We want to find, among 8 palladium-doped crystals that contain tin, one with a change in volume per atom of 0.7 % (within 0.1 %). Each candidate is calculated in turn using MACE-MPA-0 in MACE.

The table below lists the distance to the site's neighbours of each candidate, as known from earlier calculations.

| candidate | crystal structure | defect | mean distance to neighbours (Å) |
|---|---|---|---|
| SnS2 | Fd-3m | Pd-doped, cell of 24 atoms | 2.4303 |
| ZnPtSn2 | P-3m1 | Pd-doped, cell of 36 atoms | 2.7277 |
| Cu2ZnSnSe4 | I-4 | Pd-doped, cell of 32 atoms | 2.5142 |
| Cu2ZnSnS4 | I-4 | Pd-doped, cell of 32 atoms | 2.3952 |
| RuSn2 | I4/mcm | Pd-doped, cell of 24 atoms | 2.8662 |
| ZnSnP2 | I-42d | Pd-doped, cell of 32 atoms | 2.3636 |
| SnO2 | I4_1/amd | Pd-doped, cell of 30 atoms | 2.0789 |
| HfCo2Sn | Heusler | Pd-doped, cell of 32 atoms | 2.7518 |

For palladium-doped crystals that contain tin, earlier results show that those with a larger distance to the site's neighbours mostly have a larger change in volume per atom. That helps decide which candidate to try next.

The first candidate is Pd-doped SnO2, with a change in volume per atom of -0.7 %. Since the result is too low, I moved to a crystal with a larger distance to the site's neighbours, namely Pd-doped Cu2ZnSnS4 (2.3952 Å), which gives -0.1 %. From a straight line through the two most recent results, the target should sit at a distance to the site's neighbours of about 2.8169 Å. The best match left is Pd-doped RuSn2 at 2.8662 Å, giving 0.7 %. That is within tolerance, so this crystal is the answer to the search.